Using UPET 0.3.1 with PET-OMAD-S+D3(BJ), runs for KHf2BiO6 (Pmm2) at different values of pressure are made until the lattice parameter c comes within 0.004 Å of 4.061 Å. Of all possible settings, only 0, 2.5, 5, 7.5 and 10 GPa can be used in a run.

First run at 10 GPa: 4.043 Å.

Current result is too low, and pressure usually shortens the lattice parameters. That points to 7.5 GPa, which comes out at 4.060 Å.

That is within tolerance, so the search stops here.